# Selection among films with (11-20) faces by electron affinity

This search looks for a crystal with an electron affinity of 3.576 eV, within 0.040 eV, among 11 films with (11-20) faces. Each candidate is calculated separately with r2SCAN as implemented in GPAW 26.7.0. The band gap of each candidate is known from earlier calculations and is listed below.

| candidate | crystal structure | film | band gap (eV) |
|---|---|---|---|
| GaInSb2(11-20) | R3m | 6.8 Å | 0.326 |
| YAlO3(11-20) | R-3c | 10.5 Å | 4.760 |
| KBiS2(11-20) | R-3m | 6.1 Å | 0.968 |
| Ge3Sn(11-20) | R3m | 4.2 Å, H-capped | 1.955 |
| AlSb(11-20) | wurtzite | 13.0 Å | 1.360 |
| CdSiTeC(11-20) | R3m | 3.9 Å | 1.623 |
| CaAgAs(11-20) | P6_3/mmc | 8.8 Å | 0.488 |
| Si5Sn(11-20) | P3m1 | 4.0 Å, H-capped | 2.313 |
| Si3Ge2Sn(11-20) | P3m1 | 8.1 Å, H-capped | 1.438 |
| CaCd2P2(11-20) | P-3m1 | 8.6 Å | 1.068 |
| ZnBeCdSe3(11-20) | P3m1 | 4.0 Å | 2.947 |

Among films with (11-20) faces, a larger band gap has in earlier results mostly gone with a smaller electron affinity, and the choice is made accordingly.

1. The first candidate is YAlO3(11-20), with a calculated electron affinity of 2.035 eV.
2. As the result lies below the target, Si3Ge2Sn(11-20) is chosen next for its smaller band gap of 1.438 eV. It yields 3.286 eV.
3. A straight line through the last two results places the target at a band gap of about 0.668 eV. Of the remaining candidates, CaAgAs(11-20) comes closest, at 0.488 eV, and gives 3.549 eV.

The result agrees with the target of 3.576 eV within the tolerance, and this crystal is therefore the one that was sought.